The aim is to find the share of I replaced by F at which the band gap of NaI (rock salt) reaches 4.53 eV, within 0.01 eV. Calculations with r2SCAN in VASP are used to answer this. Structural relaxation preceded the calculations and was carried out with PBEsol. Calculations are available only at 0, 25, 50, 75 and 100 %, so the question can be answered only for these settings.

At 100 %, the initial calculation yields 7.19 eV.

Because the opening run at the extreme end of the range already produced a value above the target, the search could move in one direction only. At 50 % the result was 4.78 eV.

Although the last step went the right way, it fell short, so the next run is made further on at 25 %. It yields 4.56 eV.

Since the last step did not go far enough, the setting is moved further in the same direction, to 0 %, where the result is 4.53 eV.

Since the target of 4.53 eV is met within the tolerance, the search stops here.

Listed in the table that follows are all of the runs discussed above, from first to last.

```
share replaced (%)  band gap (eV)
100                          7.19
50                           4.78
25                           4.56
0                            4.53
```